Among 13 crystals of space group Pmmm, a crystal with a Fermi velocity of 3.0 ×10⁵ m/s, to within 0.1 ×10⁵ m/s, was sought. Candidates were calculated one after another with PBEsol, using Quantum ESPRESSO 7.5. Values of the volume per atom for each candidate were available from earlier calculations and are listed in the following table.

```
candidate  volume per atom (Å³)
NbCoIrRu                   13.5
TiTaW2                     16.0
NiRu3                      12.7
TaAlCoRu                   13.6
TiAlCoPt                   13.5
MnNiPtRu                   12.7
FeCoPdRh                   12.7
AlCuAgPt                   14.2
TiTaCu2                    14.0
Co3Ag                      12.1
Mn2PdPt                    14.4
TaCoAgRu                   14.1
NbAlCuRu                   14.2
```

In earlier results for crystals of space group Pmmm, crystals whose volume per atom was larger mostly also had a higher Fermi velocity. Candidates were chosen with this in mind.

The search began with NbCoIrRu, which gave a Fermi velocity of 4.2 ×10⁵ m/s. As the value exceeded the target, the next candidate was MnNiPtRu, whose volume per atom was smaller at 12.7 Å³. The result was 3.1 ×10⁵ m/s. This crystal matched the target of 3.0 ×10⁵ m/s, and the search ended after two runs.